Locating a chosen band gap among crystals that contain lutetium

We ask which of 16 crystals that contain lutetium has a band gap of 1.76 eV, within 0.10 eV. We compute the band gap for one candidate at a time with PBE in VASP 6.6.1. Known values of the mean nearest-neighbour distance, from earlier calculations, are listed for each candidate in the table.

| candidate | structure | mean nearest-neighbour distance (Å) |
|---|---|---|
| LuPtSn | P-62m | 2.863 |
| LuYAl2O6 | R32 | 1.964 |
| LuYV2O8 | I-4 | 1.839 |
| LuAlSnC2 | P-4m2 | 2.352 |
| LuYIn2O6 | I-42m | 2.154 |
| CaLu2S4 | spinel | 2.696 |
| LuInO3 | P6_3/mmc | 2.152 |
| Li2LuInI6 | Fm-3m | 3.287 |
| BaLuAl4Ge4 | P2/m | 2.656 |
| LuCo6Ge6 | P6/mmm | 2.463 |
| Cs2LuAuI6 | P4/mmm | 3.158 |
| Lu2ScTl9 | P-3m1 | 3.328 |
| LuIn3O6 | R3 | 2.161 |
| La2LuAlO6 | P-6m2 | 2.110 |
| LuIn2N3 | Immm | 2.347 |
| LuYN2 | P4/mmm | 2.415 |

The choice of candidates follows a trend in earlier results for crystals that contain lutetium. There, a larger mean nearest-neighbour distance mostly comes with a smaller band gap. We compute Cs2LuAuI6 first and obtain 0.00 eV. This falls short of the target. The next candidate has a smaller mean nearest-neighbour distance. We choose BaLuAl4Ge4, with 2.656 Å, which yields 0.00 eV. Since the value is below the target, we try LuInO3, with a smaller mean nearest-neighbour distance of 2.152 Å. This gives 1.91 eV. A linear estimate from the last two results suggests a mean nearest-neighbour distance near 2.192 Å. The closest remaining candidate is LuIn3O6, with 2.161 Å. Its result is 1.79 eV. With this result inside the tolerance, the search identifies this crystal and stops.